### MoP (WC type): finding the pressure for a given c-axis Drude plasma energy

The task is to find the pressure at which MoP (WC type) has a c-axis Drude plasma energy of 6.230 eV, within 0.006 eV. The runs use PBEsol in VASP. The set of possible settings is fixed. It consists of 0, 1.5, 3 and 4.5 GPa.

First run: 0 GPa, giving 6.117 eV. The first run used a setting at one end of the range. Its result was too low. Only settings on one side remain. The next run uses 3 GPa and gives 6.193 eV.

By a linear estimate the target lies near 4.5 GPa. The nearest setting available is 4.5 GPa. Result: 6.233 eV. This lies within the tolerance. The search ends.